## Search for a specified band gap among crystals of three elements

Which of 15 crystals of three elements has a band gap of 2.6 eV, to within 0.1 eV? To answer this, the band gap is calculated for individual candidates in turn, using rev-vdW-DF2 in Quantum ESPRESSO. All crystal structures had been relaxed with PBEsol before the present calculations were made. The table below lists the known mean atomic mass for each candidate.

| candidate | mean atomic mass (u) |
|---|---|
| SiGeSn (P3m1) | 73.1 |
| Pd2RuBi3 (R-3c) | 156.8 |
| BaTiO3 (P6_3/mmc) | 46.6 |
| Ga4SeS3 (Pm) | 56.8 |
| Si3Ge3N8 (R-3m) | 29.6 |
| Al3As2P (P3m1) | 43.6 |
| Cs2SnCl6 (Fm-3m) | 66.4 |
| CaClF (P4/nmm) | 31.5 |
| ZrHfO4 (Cmmm) | 55.6 |
| Si5Ge3Sn2 (R3m) | 59.6 |
| Zr2CN (R-3m) | 52.1 |
| ZnCd3S4 (Cm) | 66.4 |
| KIO3 (P2_1/m) | 42.8 |
| SnClF (P4/nmm) | 57.7 |
| ZrSiGe2 (P3m1) | 66.1 |

Among crystals of three elements, a higher mean atomic mass has in earlier results mostly gone with a smaller band gap. The choice of candidates is guided accordingly.

The initial candidate is BaTiO3, which gives 1.9 eV. Since the result falls short of the target, the next candidate should have a lower mean atomic mass. This is Si3Ge3N8 (29.6 u), which gives 2.6 eV. This crystal meets the target of 2.6 eV within the tolerance and is the one sought.